Using PET-MAD-S 1.6 in UPET, we look for the biaxial strain in the (111) plane that gives PbS (rock salt) a mean nearest-neighbour distance of 3.0144 Å, within 0.0030 Å. Calculations are available only at the following settings: -1.5, 0, +1.5 and +3 %.

A first calculation at 0 % yields 2.9921 Å.

The value so far is too low. Since stretching a crystal usually moves its atoms apart, the next setting lies on the side that corrects this, and it is +3 %. It gives 3.0198 Å.

The target thus lies between the results at 0 % and +3 %, so the next run is made at +1.5 %, between the two. It gives 3.0052 Å.

Neither +1.5 % nor +3 % gives a result within the tolerance, although the target of 3.0144 Å lies between them and they are neighbours among the available settings. Of the two, +3 % is closer, at 3.0198 Å. Drawing a straight line between the two results, one reaches the target at about +2.4 %.

For reference, the runs are gathered below in the sequence in which they were performed.

| strain (%) | mean nearest-neighbour distance (Å) |
|---|---|
| 0 | 2.9921 |
| 3 | 3.0198 |
| 1.5 | 3.0052 |